### Mean nearest-neighbour distance of MgPbSeS (P-6m2) as a function of biaxial strain in the (0001) plane

Target: mean nearest-neighbour distance of MgPbSeS (P-6m2) equal to 2.8082 Å (tolerance 0.0010 Å). Varied: biaxial strain in the (0001) plane. Method: PBEsol, VASP 6.6.1. The permitted settings are -0.8, 0, +0.8 and +1.6 %. No other values can be requested.

The first run, at +1.6 %, gives 2.8168 Å.

The current value is too high. Since stretching a crystal usually moves its atoms apart, the next setting is +0.8 %, which gives 2.8077 Å.

The result matches 2.8082 Å within the tolerance. The search ends after two runs.